Search over biaxial strain in the (111) plane for a given maximum atomic spin moment of MnNi6Pt (Fm-3m)

The question is which biaxial strain in the (111) plane brings the maximum atomic spin moment of MnNi6Pt (Fm-3m) to 3.380 μB, with a tolerance of 0.007 μB. It is answered with PBEsol calculations in Quantum ESPRESSO 7.5. The available settings are limited to -1.2, 0, +1.2 and +2.4 %.

The search begins at 0 %, which gives 3.366 μB. This is below the target, and one run does not show which direction raises it, so a second run is made at +2.4 %. It gives 3.430 μB.

Runs at 0 % and +2.4 % lie on either side of the target, so +1.2 % is tried in between, giving 3.401 μB. No setting meets the target. 0 % and +1.2 % are neighbouring settings whose results bracket 3.380 μB, but neither lies within the tolerance. The closer one is 0 %, with 3.366 μB. A straight line between the two results reaches 3.380 μB at about +0.5 %.